The search covers 13 films with (110) faces that contain antimony and seeks a surface energy of 1.823 J/m², within 0.050 J/m², using r2SCAN in the unnamed code for one candidate after another. Earlier calculations provide the mean nearest-neighbour distance of every candidate. The table shows these values.

```
candidate        crystal structure    film  mean nearest-neighbour distance (Å)
GaSb(110)              zinc blende  17.1 Å                                2.645
InAu3Sb2(110)               I4/mmm  11.2 Å                                2.761
Sr2MgSb2(110)               Cmc2_1   9.2 Å                                2.962
AuSbTe(110)                   C2/c   8.4 Å                                2.698
GaAlSb2(110)                 I-42d  13.0 Å                                2.650
YPtSb(110)            half-Heusler  13.9 Å                                2.783
In2SbAs(110)                 I-42d   6.7 Å                                2.682
NbRuSb(110)           half-Heusler   6.6 Å                                2.582
Hf2AlPt2Sb(110)              I-42d   4.4 Å                                2.579
ScPdSb(110)           half-Heusler  11.1 Å                                2.675
Ti2GaPt2Sb(110)              I-42d   6.4 Å                                2.547
MnRhSb(110)           half-Heusler  10.6 Å                                2.585
SrCu2Sb2(110)               P4/nmm   6.8 Å                                2.748
```

For films with (110) faces that contain antimony, earlier results link a larger mean nearest-neighbour distance to a lower surface energy in most cases. The choice of the next candidate follows this trend. SrCu2Sb2(110) comes first and gives 0.639 J/m². Too low. A candidate with a smaller mean nearest-neighbour distance follows, namely Ti2GaPt2Sb(110) at 2.547 Å, and yields 1.808 J/m². The crystal therefore fits the target, which ends the search.